Out of 12 crystals that contain mercury, one with a formation energy of −0.563 eV/atom is wanted, within 0.020 eV/atom. The formation energy of each candidate is calculated separately, with PBEsol in VASP 6.6.1. Each candidate's mean atomic mass is already available and is shown in the table below.

| candidate | structure | mean atomic mass (u) |
|---|---|---|
| ZnHg2PbSe4 | R3m | 123.71 |
| ZnNi2HgSb4 | P-3m1 | 108.80 |
| MgHgSbBr | R3m | 106.64 |
| Cd4HgSe5 | Cm | 104.51 |
| MgHgSi2S5O | P1 | 45.74 |
| Cd2Hg3Te4Se | C2 | 141.60 |
| HgTe | P3_221 | 164.09 |
| HgSn2 | fluorite | 146.00 |
| Sr2TlCdHg4 | R-3m | 161.80 |
| Cu2HgSiTe4 | Pmn2_1 | 108.27 |
| Zn6HgPbS8 | P3m1 | 66.03 |
| Cd7HgS8 | Cm | 77.75 |

For crystals that contain mercury, earlier results indicate that the formation energy is mostly higher where the mean atomic mass is higher. The choice of candidates follows this trend.

A first calculation for ZnHg2PbSe4 gives a formation energy of −0.294 eV/atom. That is too high. A candidate with a lower mean atomic mass is needed, so Cd7HgS8 (77.75 u) comes next and gives −0.563 eV/atom. This crystal meets the requirement, and the search ends here.